**Finding the pressure that gives WSe2 (P6_3/mmc) a chosen band gap**

At which pressure does WSe2 (P6_3/mmc) reach a band gap of 1.11 eV, within 0.02 eV? We answer this with G0W0@PBE calculations in VASP. Geometries were relaxed with PBE+D3(BJ) before the runs reported here. Only the settings 0, 1.5, 3 and 6 GPa are available for runs.

A first run at 0 GPa returns 1.23 eV.

Starting from an extreme setting left just one direction open once the first value proved too high. Next in line is 1.5 GPa, which yields 1.12 eV. That is close enough to the target of 1.11 eV, and the search stops here.